### Exercise: the strain along [11-20] under uniaxial stress that gives TaSi3C4 (P3m1) a chosen uniaxial stress

The uniaxial stress of TaSi3C4 (P3m1) is to reach −8.2 GPa, within 1.0 GPa, by a suitable choice of strain along [11-20] under uniaxial stress. Calculations with PBE in VASP find it. Runs are possible only at -3, -1.5, +1.5 and +3 %.

Start at −3 %: the result is −12.1 GPa. So far the result is too low, and more stretching needs more tensile stress. This points to −1.5 %, which gives −5.8 GPa. Result: no setting found. The neighbours −3 % and −1.5 % bracket −8.2 GPa, both outside the tolerance, and −1.5 % comes closer, at −5.8 GPa. Interpolating linearly, −8.2 GPa would be reached at about −2.1 %.